## Target minimum direct gap in crystals of three elements

We calculate the minimum direct gap of 14 crystals of three elements one after the other with PBEsol in VASP, until a value lies within 0.100 eV of 0.423 eV. The mean atomic mass of each candidate, known beforehand, is listed here.

\begin{tabular}{lrr}
\hline
candidate & structure & mean atomic mass (u) \\
\hline
HfRhAs & half-Heusler & 118.8 \\
Sc3InO6 & R3 & 34.6 \\
B6AsN5 & Cm & 17.5 \\
AlGa2P3 & P6\_3mc & 43.2 \\
AlGaS3 & R-3c & 38.6 \\
NaCaSb & P4/nmm & 61.6 \\
Zn3BeS4 & P3m1 & 41.7 \\
Sn2SeS3 & Ima2 & 68.8 \\
Cu3AgO2 & Cmce & 55.1 \\
Al2GaSb3 & I-4m2 & 81.5 \\
SiGe5N8 & R-3m & 35.9 \\
Ga2BAs3 & I-4m2 & 62.5 \\
Pb4TeSe3 & R-3m & 149.2 \\
Zr4HfO10 & R-3m & 46.9 \\
\hline
\end{tabular}

Earlier results show a trend for crystals of three elements. Those whose mean atomic mass is higher mostly have a smaller minimum direct gap, and this guides the selection.

Candidate 1, Zn3BeS4, yields 2.573 eV.

The result exceeds the target. Moving to a higher mean atomic mass, we take HfRhAs (118.8 u), which gives 0.451 eV.

This value matches the target of 0.423 eV within the tolerance, so the search ends with this crystal.